**The maximum zone-centre phonon frequency without LO shift of crystals of space group P4/mmm and the search for a given value**

I searched 12 crystals of space group P4/mmm for a maximum zone-centre phonon frequency without LO shift of 111.2 cm⁻¹, allowing 20.0 cm⁻¹. The calculations were made with PBE in GPAW, one candidate after another. For each candidate, the bulk modulus has been calculated previously and is given in the following table.

```
candidate,bulk modulus (GPa)
Ga2Co,115.6
AgAu,114.8
NaCuCl2,37.7
VMoC2,318.9
TaCo2Ag,206.4
TiTaW2,218.2
ZrTaC2,270.1
NaAgCl2,33.0
CsPbBr2Cl,19.8
HfTaC2,282.6
TiGe2SnO6,168.1
TiTaC2,292.2
```

For crystals of space group P4/mmm, earlier results indicate that the maximum zone-centre phonon frequency without LO shift is mostly higher where the bulk modulus is higher. The choice of candidates followed this.

For TiGe2SnO6, the first candidate, the result was 817.4 cm⁻¹.

This value is too high. A lower bulk modulus was called for, so I chose CsPbBr2Cl, at 19.8 GPa, which gave 103.6 cm⁻¹.

The search can stop here, as this crystal matches the target value, 111.2 cm⁻¹.